# Uniaxial strain along x required for a given band gap of ZnS (wurtzite)

Target: a band gap of 2.09 eV for ZnS (wurtzite), within 0.01 eV. Variable: uniaxial strain along x. Method: PBEsol in the unnamed code. For this search, runs are limited to 0, +0.6, +1.2, +1.8, +2.4 and +3 %.

At +2.4 %, the first calculation yields 2.03 eV.

Too low. A second run at +1.2 % is needed to see which way the value moves. It gives 2.09 eV.

This is within the tolerance of the target, and the search stops after two runs.